Task: find the pressure at which the volume per atom of Mg3ZnO4 (P4/mmm) reaches 9.343 Å³ within 0.020 Å³, using PBEsol calculations in GPAW 26.7.0. The search is restricted to the settings 0, 2.5, 5 and 10 GPa.

Start at 10 GPa, which gives 8.975 Å³. Value too low. Since pressure lowers the volume per atom, next: 5 GPa, giving 9.205 Å³. A linear estimate puts the target at about 2.0 GPa, so 2.5 GPa is next and gives 9.332 Å³. This matches 9.343 Å³ within the tolerance. The search ends after three runs.